This search varies the biaxial strain in the (001) plane for Mg5ZnO6 (Cmmm). The target is a density of 4.213 g/cm³, give or take 0.005 g/cm³. The calculations use PBEsol in Quantum ESPRESSO. Calculations can be done for -1, -0.5, 0, +0.5 and +1 % and for no other setting.

The first run, at 0 %, gives 4.156 g/cm³. The current value is too low. The next setting follows from physics, because stretching a crystal usually lowers its density. We choose -1 %. It yields 4.210 g/cm³. This is within the tolerance of the target, 4.213 g/cm³. The search ends here, after two runs.